## Finding a target band gap among films that contain scandium

Sought here is a crystal among 8 films that contain scandium with a band gap of 0.79 eV, within 0.10 eV. Values come from PBE in VASP, one candidate at a time.

Earlier calculations give the mean nearest-neighbour distance of each candidate:

<table>
<tr><th>candidate</th><th>crystal structure</th><th>film</th><th>mean nearest-neighbour distance (Å)</th></tr>
<tr><td>YScInN3(010)</td><td>Imm2</td><td>4.7 Å</td><td>2.26</td></tr>
<tr><td>LuScBiSb(11-20)</td><td>–</td><td>9 Å, Bi at the surface</td><td>2.93</td></tr>
<tr><td>Sc3Cd(0001)</td><td>P6_3/mmc</td><td>7.8 Å</td><td>3.14</td></tr>
<tr><td>ScAlO3(100)</td><td>C2/m</td><td>10.6 Å</td><td>1.90</td></tr>
<tr><td>YScIn2N4(010)</td><td>C2/m</td><td>6.7 Å</td><td>2.16</td></tr>
<tr><td>YScSb2(001)</td><td>–</td><td>12 Å, Y at the surface</td><td>2.96</td></tr>
<tr><td>Ca2Sc4Al3(11-20)</td><td>–</td><td>7 Å, Ca at the surface</td><td>2.90</td></tr>
<tr><td>Sc2Si2O7(110)</td><td>C2/m</td><td>10.2 Å</td><td>1.72</td></tr>
</table>

Among films that contain scandium, earlier results show that a larger mean nearest-neighbour distance mostly goes with a smaller band gap, and the choice follows this.

1. A first calculation, for ScAlO3(100), returns 2.85 eV.
2. With the value too high, Ca2Sc4Al3(11-20) is tried next for its larger mean nearest-neighbour distance of 2.90 Å. Result: 0.00 eV.
3. That is too low, so a crystal with a smaller mean nearest-neighbour distance is next: YScInN3(010), whose mean nearest-neighbour distance is 2.26 Å. It gives 1.34 eV.

After three runs, the search ends with no crystal found. The rule behind the search, together with the results obtained, places the wanted mean nearest-neighbour distance between 2.26 Å and 2.90 Å. None of the remaining untried candidates lies there. Closest: YScInN3(010), with 1.34 eV.